Using HSE06@PBE in GPAW, we look through 11 crystals that contain antimony one by one for a band gap of 1.438 eV, within 0.040 eV. The crystal structures were relaxed beforehand with r2SCAN+D3(BJ). The mean atomic mass of all candidates is already available, as shown in the following table.

```
candidate	structure	mean atomic mass (u)
In2SbI	P6_3mc	119.6
BiSb3Te2Se4	Pm	114.5
Ge3Sb2O9	P6_3/m	43.2
Sb6Te4Se4S	Cm	105.9
Sb4Se3S3	Pmc2_1	82.0
Bi2Sb2Te5Se	C2/m	137.8
Sb4Te2Se3S	Cm	101.1
BiSbTe2Se	Cm	133.0
Bi2Sb2Te5Se	Pm	137.8
Bi5SbTe7Se2	P3m1	147.9
Bi5Sb3Se12	Pm	117.9
```

Earlier results for crystals that contain antimony show that those with a higher mean atomic mass mostly have a smaller band gap, which guides the choice. We start with Bi5Sb3Se12, which gives 1.393 eV. Too low, then, so we look for a lower mean atomic mass and pick BiSb3Te2Se4 (114.5 u). The result is 0.800 eV. Against the rule of thumb, BiSb3Te2Se4 ends up further from the target. The mean atomic mass is therefore only part of the picture, and the search continues. Since the value is too low, a crystal with a lower mean atomic mass comes next. That is Sb4Te2Se3S, at 101.1 u, and it yields 0.695 eV. With Sb4Te2Se3S, the result moves further from the target rather than closer, so the mean atomic mass alone cannot guide the search. We keep going. Since the value is too low, a crystal with a lower mean atomic mass comes next. That is Sb4Se3S3, at 82.0 u, and it yields 1.437 eV. This is the crystal in question, found after four runs.